At which share of Ga replaced by Al does the lattice parameter c of GaN (wurtzite) reach 5.03 Å, within 0.01 Å? This question is answered by calculations with PBEsol in the unnamed code. Only the settings 0, 33.3, 66.7, 83.3 and 100 % can be used in the calculations.

We begin at 0 % and obtain 5.19 Å. An initial value above the target, obtained at the limit of the range, left settings on only one side to try. Next was 66.7 %: 5.06 Å.

According to a straight line through the last two points, the target lies at roughly 82 %. At 83.3 %, the nearest available setting, the value is 5.03 Å. With this value the target of 5.03 Å is met within the tolerance, and the search is finished.